Locating a desired value of band gap among crystals of four elements

To find which of 8 crystals of four elements reaches a band gap of 0.251 eV to within 0.060 eV, candidates were calculated in turn using PBEsol+D3(BJ) as implemented in GPAW. All calculations start from geometries that had been relaxed with PBEsol. The mean atomic mass of each candidate is already known and is listed in the following table.

```
candidate    structure  mean atomic mass (u)
Cs2SnI3Br3        Fmm2                   112
Al2In3SbAs4         Cm                    82
NaP2HO6            R32                    18
Al3GaAs3P           Pm                    51
Mg5CdTe5Se          Cm                    79
CdHg3Te3Se      P4/mmm                   147
Al3SbAsP          Imm2                    51
Al2In3As4P          Cm                    73
```

The choice was guided by earlier results for crystals of four elements, in which a higher mean atomic mass usually accompanied a smaller band gap.

Starting with Al2In3As4P, the calculation gives a band gap of 0.554 eV.

The result lies above the target, and the search moves to a higher mean atomic mass. For Al2In3SbAs4 (82 u) the calculation yields 0.282 eV.

Its result meets the target of 0.251 eV within the tolerance, which identifies it as the crystal sought.